HgSe (zinc blende): adjusting thickness of a film with (110) faces to reach a chosen electron affinity

We want to find the thickness of a film with (110) faces at which the electron affinity of HgSe (zinc blende) reaches 4.69 eV, within 0.03 eV. To answer this, we run calculations with PBE in Quantum ESPRESSO. For this question, the available settings are 6.6, 11.1, 15.5 and 19.9 Å, and we cannot compute any values in between.

At 19.9 Å, our first run yields 5.26 eV. I start at one end of the range, and the result is too high. This leaves settings on one side only. With 11.1 Å, the value becomes 5.01 eV. The last step goes in the right direction but not far enough, so we move on to 6.6 Å. This gives 4.69 eV. This lies within the tolerance of the target, so the search ends after three runs.